Using VASP 6.6.1 with r2SCAN, I determine which of 8 crystals of four elements has an effective electron mass of 0.349 mₑ, to within 0.020 mₑ, by calculating one candidate after another. The crystal structures were relaxed beforehand with PBE. From earlier calculations I already have the band gap for every candidate:

```
candidate           band gap (eV)
MgCd5Se3S3 (P3m1)            1.29
LuInSi2O7 (C2)               3.97
AlGaCu2O4 (P-3m1)            1.51
ScAlBi2O6 (P4/mmm)           1.14
Mg2Cd6Se5S3 (Cm)             1.40
YTaSi2O8 (I-4m2)             3.76
Sr2Si2GeO8 (P4bm)            3.92
Na2LiCu3Cl6 (P31m)           1.46
```

Guide for the search: among crystals of four elements, earlier results show that a larger band gap mostly comes with a larger effective electron mass.

My first calculation is for AlGaCu2O4. It gives 0.539 mₑ. The value is above the target. I move to ScAlBi2O6, whose band gap is smaller (1.14 eV), and obtain 0.188 mₑ. Linear estimate from the last two results: the target at a band gap near 1.31 eV. The closest remaining candidate is MgCd5Se3S3, with 1.29 eV, and it yields 0.141 mₑ. The result for MgCd5Se3S3 moved away from the target, against the rule of thumb. The band gap is clearly not all that counts. I continue the search. With the result below the target, I go to a larger band gap and calculate Na2LiCu3Cl6 (1.46 eV). It gives 0.362 mₑ. That matches the target of 0.349 mₑ within the tolerance, and I stop after four runs.